**Finding the share of Zr replaced by Ti at which Zr2HfCN2 (I4mm) reaches a chosen lattice parameter b**

Using CP2K 2026.2 with PBE, several runs were made to find the share of Zr replaced by Ti at which Zr2HfCN2 (I4mm) has a lattice parameter b of 4.3739 Å, allowing a difference of 0.0100 Å. No settings other than 0, 25, 50, 75 and 100 % can be used in the calculations.

The search starts at 0 %, where the result is 4.6171 Å. Since the first result was too high and it came from the setting at the very end of the range, the search had to move in the only direction left. This led to 50 %, which gave 4.5064 Å. The direction was right, but the step was not large enough, so 75 % is tried next and gives 4.4562 Å. The change went the right way without reaching the target. Going further, to 100 %, gives 4.3778 Å. This meets the target of 4.3739 Å within the tolerance, and the search ends.